Sequential HSE06+D3(BJ) calculations in VASP are used to identify, among 13 crystals that contain zinc, a crystal with a minimum direct gap of 1.57 eV within 0.07 eV. Input structures were relaxed with PBE in a separate step.

The candidates and their known mean atomic mass:

| candidate | structure | mean atomic mass (u) |
|---|---|---|
| Mg3ZnHg2S6 | P3m1 | 60.99 |
| ZnCdSi2O6 | R3 | 33.00 |
| MgZn3O4 | Cm | 35.56 |
| ZnGeN2 | Pna2_1 | 41.51 |
| ZnCdTeSe | P3m1 | 96.09 |
| Mg3ZnHg2Se6 | P3m1 | 84.44 |
| CaZn2N2 | P-3m1 | 39.77 |
| ZnCd3Se4 | P-43m | 89.81 |
| Zn2CdSe3 | P3m1 | 80.01 |
| Mg3ZnHg2Te6 | P3m1 | 108.76 |
| MgZn3Se2S2 | Pm | 55.31 |
| ZnCdTeSe | R3m | 96.09 |
| ZnCdTe2 | R3m | 108.25 |

For crystals that contain zinc, a smaller minimum direct gap is mostly found together with a higher mean atomic mass, according to earlier results. Candidates are chosen accordingly. Initial candidate: ZnCdSi2O6, with 4.68 eV. This is above the target, so the next candidate has a higher mean atomic mass: ZnCdTe2, with a mean atomic mass of 108.25 u. It gives 1.45 eV. The value falls short of the target. ZnCdTeSe (P3m1), whose mean atomic mass is lower at 96.09 u, is calculated next. It gives 1.56 eV. This crystal meets the criterion. The search ends after three runs.